At which biaxial strain in the (110) plane does the volume per atom of Cs2InCuBr6 (I4/mmm) come to 35.5 Å³, within 0.1 Å³? This is answered with PET-OMat-S in UPET 0.3.1. The calculations cover only the settings -0.75, 0, +0.75 and +1.5 %.

The first setting is 0 %. It gives 35.2 Å³.

The next run uses +1.5 % and gives 35.9 Å³. This choice follows from the last result, which was too low, and from the fact that stretching a crystal usually gives it more volume.

By a linear estimate from the last two runs, the target lies at about +0.64 %. The next run is at +0.75 %, the closest setting. It gives 35.6 Å³.

This lies close enough to the target of 35.5 Å³. The search stops after three runs.